The target is a surface energy of 0.6 J/m², with a tolerance of 0.1 J/m², among 14 films with (10-10) faces. Each candidate is calculated separately with PBEsol in GPAW 26.7.0.

Earlier calculations already provide the mean nearest-neighbour distance of all candidates:

| candidate | crystal structure | film | mean nearest-neighbour distance (Å) |
|---|---|---|---|
| FeSe(10-10) | NiAs type | 9.7 Å | 2.4438 |
| NiTe(10-10) | NiAs type | 10.3 Å | 2.5638 |
| TiTaC2(10-10) | R-3m | 4.5 Å | 2.0303 |
| SiC(10-10) | NiAs type | 5.0 Å | 1.9715 |
| CsRbCl2(10-10) | P-3m1 | 16.0 Å | 3.2507 |
| GeTe(10-10) | NiAs type | 7.4 Å | 2.7801 |
| ScNbC2(10-10) | R-3m | 5.5 Å | 2.0488 |
| MgSn2Br6(10-10) | P-31m | 12.3 Å | 2.7138 |
| Al3NiCu2(10-10) | P-3m1 | 10.7 Å | 2.4679 |
| CdS(10-10) | wurtzite | 7.2 Å | 2.4454 |
| AlN(10-10) | wurtzite | 5.4 Å | 1.8008 |
| Na3P(10-10) | P6_3/mmc | 12.8 Å | 2.7483 |
| SrAs(10-10) | P-62m | 21.4 Å | 2.8265 |
| CsCdBr3(10-10) | P6_3/mmc | 6.6 Å | 2.9196 |

In earlier results for films with (10-10) faces, the mean nearest-neighbour distance and the surface energy mostly move in opposite directions. A larger mean nearest-neighbour distance therefore points to a lower surface energy, and that guides the choice.

I started with MgSn2Br6(10-10) and got a surface energy of 0.2 J/m².

The result is below the target, so I moved to a crystal with a smaller mean nearest-neighbour distance, namely NiTe(10-10) at 2.5638 Å. It gives 0.6 J/m².

NiTe(10-10) meets the target of 0.6 J/m² with 0.6 J/m², after two runs.